The goal is to find the biaxial strain in the (100) plane at which the volume per atom for MnCu2Sn (Cmcm) comes to 13.98 Å³, within 0.01 Å³. I ran PBEsol calculations in GPAW 26.7.0 at several settings. We can only run at -2.25, -1.5, -0.75 and 0 %, which means the closest match among those is the best we can report.

The first run, at 0 %, gives 14.22 Å³.

The value so far is too high. Since stretching a crystal usually gives it more volume, the next setting to try is -1.5 %, which gave 14.04 Å³.

A straight line through the last two runs hits the target at about -2.00 %. The nearest setting available is -2.25 %, which gives 13.98 Å³.

That's within the tolerance, so the search is done.

For reference, this table lists every run from above in the order they were done.

| strain (%) | volume per atom (Å³) |
|---|---|
| 0 | 14.22 |
| -1.5 | 14.04 |
| -2.25 | 13.98 |